### Matching a set Debye temperature within crystals of space group Imma

Candidates: 13 crystals of space group Imma. Target: a Debye temperature of 577.57 K, within 20.00 K. Method PBEsol, code VASP 6.6.1, one candidate per run.

Previously calculated volume per atom for each candidate:

| candidate | volume per atom (Å³) |
|---|---|
| MgAlGaO4 | 10.0 |
| AlInO3 | 10.0 |
| BaPbO3 | 15.8 |
| Si2PbN4 | 10.5 |
| ScAlO3 | 9.5 |
| AlGaH6 | 11.8 |
| SnSO | 18.5 |
| Li2HSCl | 18.5 |
| MgZnGeO4 | 10.2 |
| K2Li2SeS | 22.4 |
| LaGaO3 | 11.7 |
| CsSnI2Br | 43.5 |
| K2Li2TeS | 25.4 |

The choice follows a trend seen in earlier results for crystals of space group Imma: where the volume per atom is larger, the Debye temperature is mostly lower.

First calculated: K2Li2SeS, at 309.01 K.

The value is below the target, so MgAlGaO4 comes next. Its volume per atom, 10.0 Å³, is smaller, and its result is 691.72 K.

The straight line through the last two results reaches the target at a volume per atom of about 13.7 Å³, and AlGaH6 (11.8 Å³) is closest among those left. It gives 585.22 K.

The target of 577.57 K is met by AlGaH6, at 585.22 K, after three runs.